# Looking through crystals of four elements for a target minimum direct gap

To find, among 13 crystals of four elements, the one with a minimum direct gap of 4.071 eV, within 0.200 eV, I calculated the candidates one by one using PBEsol0 in VASP. For the structures, I took the ones previously relaxed with PBEsol.

The mean atomic mass, which did not need calculating, is given for each candidate in the table below.

| candidate | mean atomic mass (u) |
|---|---|
| MgCuHBr2 (P2/m) | 50 |
| YScInN3 (P3m1) | 48 |
| Mg2Zn2SeS3 (P3m1) | 44 |
| Al3SbAsP (Imm2) | 51 |
| YGa4InN6 (P3m1) | 47 |
| NaLiTa2S6 (R32) | 58 |
| YGa2InO6 (R3) | 44 |
| Zn5TeSe2S2 (I-4m2) | 68 |
| Cs2GeI3Cl3 (R3m) | 92 |
| CaCdAsI (P-6m2) | 89 |
| Li2TaNbO6 (R-3) | 38 |
| BeCdSeS (R3m) | 58 |
| Ba3ZrTi2O9 (P4/mmm) | 50 |

The choice was guided by earlier results for crystals of four elements, where those with a higher mean atomic mass mostly have a smaller minimum direct gap.

The search began with BeCdSeS, at 3.575 eV.

Being too low, the result pointed to a crystal with a lower mean atomic mass. That was Al3SbAsP, at 51 u, with a result of 2.535 eV.

Against expectation, the value for Al3SbAsP drifted away from the target, a sign that the mean atomic mass is not all that matters. I went on searching. Since the result was below the target, I moved to Li2TaNbO6, with a lower mean atomic mass of 38 u, and got 5.133 eV.

That is too high, so next I took a crystal with a higher mean atomic mass: Ba3ZrTi2O9, whose mean atomic mass is 50 u. It gave 4.059 eV.

This is therefore the crystal the search was meant to find, reached after four runs.